### The strain along [0001] under uniaxial stress required for a chosen mean nearest-neighbour distance in CuPt (R-3m)

Target: a mean nearest-neighbour distance of 2.706 Å for CuPt (R-3m), give or take 0.003 Å. The setting to find is the strain along [0001] under uniaxial stress. Calculations are done with PBE in GPAW. The available settings are -2, -1, 0, +1 and +2 %. There are no runs at any other setting.

First run, at 0 %: 2.677 Å. We know that stretching a crystal usually moves its atoms apart. With the current value too low, that points to +1 %, and the run there gives 2.692 Å. A straight line through the last two runs reaches the target at about +1.9 %. The nearest available setting is +2 %, which gives 2.708 Å. That meets the target of 2.706 Å within the tolerance, which ends the search.